# Control of the band gap of H4SeC7 (Pbca) by way of the pressure

The task is to determine the pressure that brings the band gap of H4SeC7 (Pbca) to 3.30 eV ± 0.03 eV, by calculations with HISS in the unnamed code. Relaxation of the structures was done separately, with HSE06+D3, before the present calculations. The accessible settings are limited to 0, 1, 2 and 4 GPa.

Starting at 0 GPa, the calculation returns 3.63 eV. A value too high at the extreme setting leaves settings on one side only. Of these, 2 GPa comes next. Its result is 3.29 eV. This meets the tolerance. The search is complete. Exactly 3.30 eV would correspond, by interpolation, to about 1.94 GPa.